# Search over biaxial strain in its plane for a target maximum zone-centre phonon frequency without LO shift in Ga2SeS (single layer)

The search described below seeks the biaxial strain in its plane at which Ga2SeS (single layer) has a maximum zone-centre phonon frequency without LO shift of 354 cm⁻¹, within 1 cm⁻¹, with every run done with PBEsol in GPAW 26.7.0. Runs are available at -2, -1, 0, +1 and +2 % and at no other settings, which means the setting in question can only be one of these.

The search begins at 0 %, where the result is 347 cm⁻¹. The result falls short of the target, and a second point is needed to tell which way to move. At +1 %, the value is 340 cm⁻¹.

Drawing a straight line through the two most recent points puts the target at roughly −1.0 %, and the run at −1 %, the nearest available setting, yields 354 cm⁻¹. The result is within the tolerance of the target, which concludes the search.

The table below lists every run described above, in the order in which it was carried out.

```
strain (%)  max. phonon at Γ, no LO shift (cm⁻¹)
0                                            347
1                                            340
−1                                           354
```